Searching crystals that contain magnesium for a target band gap

The aim is to find, among 12 crystals that contain magnesium, one with a band gap of 2.75 eV to within 0.20 eV. I compute the band gap for one candidate at a time using GLLB-SC in GPAW. The geometries come from an earlier relaxation with LDA, not from the method used for the properties.

I use the known mean atomic mass of the candidates, given below, to guide the search.

| candidate | structure | mean atomic mass (u) |
|---|---|---|
| MgZnO2 | P3m1 | 30 |
| KMgSb | P4/nmm | 62 |
| Mg3SeS2 | P-3m1 | 36 |
| BaMg2Bi2 | P-3m1 | 121 |
| Mg2SiGeO6 | R3 | 25 |
| MgCdTe2 | P3m1 | 98 |
| Mg5CdTe6 | C2 | 83 |
| Mg2SiGeN4 | Pc | 26 |
| Mg3Cd4HgSe8 | Pm | 85 |
| MgZn3Cd2Se6 | P31m | 77 |
| Mg4SiGe3N8 | P1 | 28 |
| MgHgSe2 | R3m | 96 |

In earlier results for crystals that contain magnesium, candidates with a higher mean atomic mass mostly showed a smaller band gap. I choose the next candidate accordingly.

I start with MgZnO2, whose band gap comes out as 4.05 eV.

Too high. A crystal with a higher mean atomic mass comes next, namely KMgSb at 62 u, which gives 2.82 eV.

I therefore take this crystal as the one I was looking for, since its result meets the target within the tolerance. In total I made two runs.